This memo tracks a search through 13 crystals that contain germanium for a minimum direct gap of 4.2 eV, within 0.2 eV. Each candidate is run separately with PBE0 in VASP. All structures used here come from an earlier relaxation with r2SCAN.

The table gives the mean atomic mass of each candidate, which is known in advance.

| candidate | structure | mean atomic mass (u) |
|---|---|---|
| SiGe5P8 | Pm | 45.6 |
| Hf3GeO8 | P-43m | 61.3 |
| WGeO5 | Pm | 48.1 |
| Li2CdGeS4 | Pmn2_1 | 40.9 |
| Mg2Ge | antifluorite | 40.4 |
| Si2GeSnO8 | P3m1 | 31.3 |
| ZrSi2GeO8 | P-1 | 29.0 |
| Si2GeSnO8 | P-1 | 31.3 |
| TiSi2GeO8 | P3m1 | 25.4 |
| Ge7TeSe6 | C2/m | 79.3 |
| HfSi2GeO8 | P-1 | 36.3 |
| ZrPdGe | half-Heusler | 90.1 |
| Hf2GeSnO8 | Cm | 56.4 |

Earlier results for crystals that contain germanium show that a higher mean atomic mass mostly goes with a smaller minimum direct gap. We use that to guide the choice.

Our first run is on Si2GeSnO8 (P3m1), which gives 5.3 eV.

Above target, so on to Li2CdGeS4, where the mean atomic mass is higher (40.9 u). It gives 4.2 eV.

The search is done, since this crystal is the match. Total: two runs.